We looked among 13 crystals that contain chromium for one whose elastic constant C44 came to 99.3 GPa, within 6.0 GPa, calculating one candidate after another with r2SCAN in VASP 6.6.1.

Previous calculations supplied the starting point, namely the volume per atom of each candidate, listed here.

```
candidate	structure	volume per atom (Å³)
CrB3	R-3m	7.900
CrAgS2	R3m	18.286
CrB2	P6/mmm	7.870
Cr2Ga	I4/mmm	12.203
Cr2CdSe4	spinel	22.557
CrSi2	P6_422	11.587
HfCrC2	P4/mmm	10.952
HfCrN2	P4/mmm	10.569
ZrCr2	cubic Laves	14.867
HfCr3N4	Pm-3m	9.895
VCr	CsCl type	12.120
Hf3CrN4	Pm-3m	11.124
BaCrO3	cubic perovskite	12.054
```

For crystals that contain chromium, earlier results suggested that a larger volume per atom usually meant a lower elastic constant C44, so the search followed that lead.

The calculation for HfCrN2, the first candidate, gave 144.2 GPa.

Too high, and the search moved to a larger volume per atom, choosing Cr2Ga (12.203 Å³), which gave 107.7 GPa.

Since the value was above the target, ZrCr2 was tried next, with a larger volume per atom of 14.867 Å³. The result was 54.6 GPa.

The search ended without a match. Judging by the results so far and the rule that had guided the search, the crystal we wanted should have had a volume per atom between 12.203 Å³ and 14.867 Å³, yet none of the untried candidates fell in that range. The closest result, after three runs, was that of Cr2Ga, at 107.7 GPa.